### A worked search: matching a target density of states near the Fermi level among crystals that contain titanium

The task is to pick, from 9 crystals that contain titanium, the one whose density of states near the Fermi level is 0.413 states/eV per atom within 0.040 states/eV per atom. We work through the candidates one by one, using PBE in FLEUR. The table below gives the mean atomic mass of each candidate, which we know beforehand.

```
candidate,mean atomic mass (u)
TiCu2Pt (F-43m),92.5
TiAl3Ni2 (P-3m1),41.0
Sm2TiAlO6 (R-3),47.2
Ca2TiNbO6 (P4/mmm),31.7
LiTiPt2 (Heusler),111.2
Ti2CN (P4/mmm),30.4
Ti3Ir (Pm-3n),84.0
HfTi2N3 (I4/mmm),52.7
Ti3CN2 (P-3m1),30.6
```

Among crystals that contain titanium, earlier results show that the density of states near the Fermi level is mostly higher when the mean atomic mass is higher. This guides our choice of candidate.

First up is Ti3Ir, for which we obtain 1.391 states/eV per atom. To bring the value down toward the target, we try Ti3CN2, with a lower mean atomic mass of 30.6 u. The result is 0.394 states/eV per atom. This is within the tolerance of the target, so this crystal is the one we were looking for.